Calculations with PBE in VASP 6.6.1 determine which pressure brings the volume per atom of TaNbC2 (P-6) to 11.781 Å³, within 0.020 Å³. Runs are possible only at the following settings: 0, 2.5, 5, 7.5 and 10 GPa.

The search starts at 0 GPa, which gives 12.267 Å³. The current value is too high. Since pressure lowers the volume per atom, the next run moves to 5 GPa, which gives 12.014 Å³.

The last two runs define a straight line that meets the target at about 9.6 GPa. At 10 GPa, the nearest setting available, the result is 11.793 Å³. The value is within the tolerance. The search ends.